**Identifying a crystal with the target work function among films that contain tin**

We search 12 films that contain tin for a work function of 4.47 eV, within 0.05 eV, with one PBEsol calculation in the unnamed code per candidate. From earlier calculations, the candidates have the following mean nearest-neighbour distances.

| candidate | crystal structure | film | mean nearest-neighbour distance (Å) |
|---|---|---|---|
| Ni3Sn2(100) | Pnma | 14.1 Å | 2.508 |
| InAuSn(10-11) | R-3m | 8.0 Å | 2.739 |
| Zn2Sn2SeO5(001) | – | 12 Å, Se at the surface | 2.029 |
| Ni3Sn3Bi(010) | Cm | 6.1 Å | 2.550 |
| NiPdSn4(101) | P4/mmm | 3.7 Å | 2.653 |
| Ge3Sn3Br2(10-10) | – | 11 Å, H-capped, Br at the surface | 2.489 |
| Mg2SiSnN4(100) | I-4 | 7.1 Å | 1.855 |
| Si2Ge4Sn3C(100) | Imm2 | 6.0 Å | 2.278 |
| NiAg2Sn(100) | P4/nmm | 4.2 Å | 2.612 |
| Pd3Sn(311) | Cu3Au type | 6.0 Å | 2.688 |
| Fe4Sn3Pb(10-11) | – | 8 Å, Pb at the surface | 2.547 |
| Sn4S5(001) | I4/m | 8.3 Å | 2.658 |

Among films that contain tin, a larger mean nearest-neighbour distance has mostly gone with a smaller work function in earlier results. The choice is guided by this.

We start with NiAg2Sn(100), whose work function comes out as 4.32 eV. The value falls short of the target, so Ge3Sn3Br2(10-10), with a smaller mean nearest-neighbour distance of 2.489 Å, comes next and gives 5.49 eV. From the last two results, a straight line suggests a mean nearest-neighbour distance of about 2.596 Å. Ni3Sn3Bi(010), with 2.550 Å, is nearest among the rest and gives 4.44 eV. This crystal matches the target of 4.47 eV within tolerance and is the one sought, found after three runs.